Goal: find, among 12 single layers, a crystal whose effective electron mass is within 0.020 mₑ of 0.153 mₑ. The effective electron mass of each candidate is calculated separately with LDA in CP2K. The geometries come from a prior relaxation with r2SCAN+D3(BJ). The candidates and their band gaps, as obtained in earlier calculations, are as follows.

```
candidate  band gap (eV)
GaSe               1.894
In4TeSeS2          1.062
GeBiTe3            0.996
Ga4Se3S            1.918
Bi3SbTe6           0.786
PbI2               2.389
GaTe               1.431
MoTeS              0.924
Ga2TeSe            1.175
Bi2Te3             0.884
BiSb5Te9           0.671
Mo2TeS3            1.453
```

For single layers, earlier results indicate that the effective electron mass is mostly larger where the band gap is larger. The choice of candidates follows this trend.

We start with Ga4Se3S: 0.177 mₑ.

Above target, so the search moves to GaSe, with a smaller band gap (1.894 eV), and obtains 0.143 mₑ.

With this result the crystal in question is found, after two runs.